**Finding a crystal with a set minimum direct gap among crystals of space group P3m1**

The task is to find, among 10 crystals of space group P3m1, one whose minimum direct gap is 2.16 eV, within 0.10 eV. Candidates are calculated one after another with GLLB-SC in GPAW 26.7.0. Before these calculations, the structures were relaxed with r2SCAN.

Here are the candidates with their known mean atomic masses:

```
candidate   mean atomic mass (u)
ZnCd5S6                     68.3
AlIn2As3                    80.2
Ti2Si3C5                    24.0
HfZnN2                      68.0
Mg2Zn2SeS3                  44.3
HfSi2GeO8                   36.3
MgCdSnS3                    58.6
Cd5HgS6                     79.6
MgGeSnS3                    52.0
MgCd2HgS4                   72.2
```

For crystals of space group P3m1, earlier results show that the minimum direct gap is mostly smaller where the mean atomic mass is higher. We let this guide the search.

Candidate one: AlIn2As3. Result: 0.78 eV. The result is below the target, which points to a crystal with a lower mean atomic mass. For HfZnN2, with a mean atomic mass of 68.0 u, the value obtained is 3.95 eV. Following a straight line through the last two points, we look for a mean atomic mass near 74.9 u. That leads to MgCd2HgS4 (72.2 u), with a result of 1.86 eV. From the last two results, a linear estimate places the target at a mean atomic mass of about 71.6 u. Among the candidates left, ZnCd5S6 with 68.3 u is nearest. It gives 2.35 eV. The search ends here without a match. Going by the results so far and the rule that guided the search, the crystal we want should have a mean atomic mass between 68.3 u and 72.2 u, but none of the untried candidates falls in that range. The closest result came from ZnCd5S6, at 2.35 eV.